## The minimum direct gap across crystals that contain zinc: finding a match

Our goal is a crystal with a minimum direct gap of 2.6 eV, within 0.1 eV, among 13 crystals that contain zinc. With HSE06@PBE in GPAW 26.7.0, we calculate one candidate at a time until we find one. The structures entering these calculations come from an earlier relaxation with PBE. For each candidate we already know the mean atomic mass, as listed below.

| candidate | mean atomic mass (u) |
|---|---|
| Mg3ZnO4 (P3m1) | 25.3 |
| MgZn5Pb2Te8 (P3m1) | 111.7 |
| Zn2CdHgSe4 (P3m1) | 95.0 |
| Mg5ZnS6 (Cmmm) | 31.6 |
| ZnAs (Pbca) | 70.2 |
| BaZnSe2 (P3m1) | 90.2 |
| Mg3Zn2CdO6 (P3m1) | 34.3 |
| HfZn2O4 (spinel) | 53.3 |
| CaZnAsI (R3m) | 76.8 |
| Zn3P2 (P4_2/nmc) | 51.6 |
| MgZnGe2O6 (R3) | 33.1 |
| NaZnP2HO7 (P-1) | 21.9 |
| MgZn2Br6 (P-3m1) | 70.5 |

Earlier results for crystals that contain zinc show that those with a higher mean atomic mass mostly have a smaller minimum direct gap, and we use this to guide the choice of candidates.

Our first choice is Mg3ZnO4. Its minimum direct gap is 3.8 eV.

The result lies above the target. Following the rule of thumb, we pick a crystal whose mean atomic mass is higher, namely Zn3P2 (51.6 u), and obtain 1.0 eV.

A straight line through the last two results puts the target at a mean atomic mass of about 36.6 u. Nearest remaining: Mg3Zn2CdO6 (34.3 u), which gives 2.2 eV.

From the last two results, a linear estimate gives a mean atomic mass of roughly 28.5 u. Among the candidates left, Mg5ZnS6 is nearest with 31.6 u. The result is 2.5 eV.

This crystal is therefore the one we were looking for, and the search ends here.